The question was at which biaxial strain in the (001) plane the density of LaY3N4 (Cmmm) would be 6.39 g/cm³, with a tolerance of 0.01 g/cm³. It was answered by runs with PET-OMAD-S in UPET. Calculations could be carried out only at -2, -1, 0, +1 and +2 %.

The search began at 0 %, where the calculation gave 6.28 g/cm³.

The value so far was too low. Since stretching a crystal usually lowers its density, the next run used -2 %, which gave 6.43 g/cm³.

The straight line through the two most recent results crossed the target near -1.5 %. At -1 %, the nearest available setting, the result was 6.36 g/cm³.

The results for the neighbouring settings -2 % and -1 % lay on either side of 6.39 g/cm³, and both were outside the tolerance. The closest was 6.36 g/cm³, obtained with -1 %. Interpolating linearly between the two results gave about -1.4 % for the target.